**Setting the volume per atom of TiAg (P4/nmm) by variation of biaxial strain in the (001) plane**

The question addressed was at what biaxial strain in the (001) plane the volume per atom of TiAg (P4/nmm) would be 17.473 Å³, with a tolerance of 0.010 Å³. It was answered by a series of PW91 calculations in SIESTA 5.4.2. Runs were possible only at the following settings: -0.75, 0, +0.75 and +1.5 %.

A first calculation was carried out at 0 % and gave 17.374 Å³. The current value was too low, and because stretching a crystal usually gives it more volume, the search turned to the side this implied. At +1.5 % the result was 17.555 Å³.

Drawing a straight line through the two most recent results gave an estimate of about +0.82 %. At +0.75 %, the nearest setting available, the value was 17.469 Å³. This met the target of 17.473 Å³ within the tolerance, and no further runs were made.